The aim is to locate the biaxial strain in the (0001) plane for which the minimum direct gap of Sc2Ge2Te5 (P-3m1) comes to 0.708 eV within 0.007 eV, using LDA in SIESTA. Before these calculations, all structures had been relaxed with rev-vdW-DF2. Only 0, +1, +2 and +3 % are available as settings for the runs.

The first run, at 0 %, gives 0.752 eV. The first run used the setting at the very end of the range, and its result was too high, so the search continued with the settings on the only side left, beginning with +1 %. It gave 0.726 eV. From a straight line through the last two runs, the target should be met at around +1.7 %. The closest setting is +2 %, and it gives 0.689 eV. The search ends without a match. Between +1 % and +2 %, two adjacent settings, the result passes through 0.708 eV, but neither falls within the tolerance. The nearer of the two is +1 %, giving 0.726 eV, and a linear estimate places the target near +1.5 %.